At which strain along [0001] under uniaxial stress does the transverse strain of CoPd (P3m1) reach -0.4 %, within 0.1 %? We answer this with PBE calculations in the unnamed code. The accessible settings are restricted to -2.4, -1.2, +1.2 and +2.4 %.

We begin at +2.4 % and obtain -0.6 %. With the value too low, the next step follows from physics: a crystal that is stretched in one direction usually shrinks across it. Hence -1.2 %, giving 0.3 %. From a straight line through the last two points, the target lies near +1.6 %. The run at +1.2 %, closest to it, yields -0.3 %. This is within tolerance, and the search ends.